The aim was to find which of 13 films with (010) faces had an ionisation energy of 6.73 eV, within 0.10 eV. The ionisation energy was calculated for one candidate at a time with LDA in SIESTA. Structure relaxation had been done earlier with PBEsol.

The band gap of each candidate was known from earlier calculations and is listed below.

| candidate | crystal structure | film | band gap (eV) |
|---|---|---|---|
| Hg4TeSeS2(010) | Cm | 8.6 Å | 0.94 |
| HfSnO4(010) | Cmmm | 10.2 Å | 1.11 |
| SiGeO4(010) | Cmmm | 12.2 Å | 2.22 |
| SiGeN2O(010) | Cc | 11.3 Å | 2.43 |
| ZnCd3Se2S2(010) | Cm | 8.3 Å | 1.94 |
| Al2GaIn2As5(010) | Cm | 6.2 Å | 0.31 |
| CaF2(010) | Pnma | 3.6 Å | 8.03 |
| SiO2(010) | Cc | 13.1 Å | 1.46 |
| AlBPN(010) | Cm | 7.7 Å | 0.34 |
| Li2ScBiS4(010) | C2/m | 7.6 Å | 2.26 |
| AuBiO3(010) | Ama2 | 13.2 Å | 0.69 |
| TiGeO4(010) | Cmmm | 9.6 Å | 0.62 |
| MgZn3O4(010) | Cm | 6.5 Å | 1.98 |

Earlier data on films with (010) faces linked a larger band gap with a higher ionisation energy in most cases. This relation, limited to films with (010) faces, directed the search.

Candidate 1, AuBiO3(010), gave an ionisation energy of 5.68 eV. Too low. A larger band gap was sought, and SiGeO4(010), at 2.22 eV, gave 8.08 eV. A straight line through the two latest results set the target near a band gap of 1.36 eV, so SiO2(010), at 1.46 eV, was calculated next. It gave 6.79 eV. With this result inside the tolerance, the crystal was identified and no further candidates were examined. The search used three runs.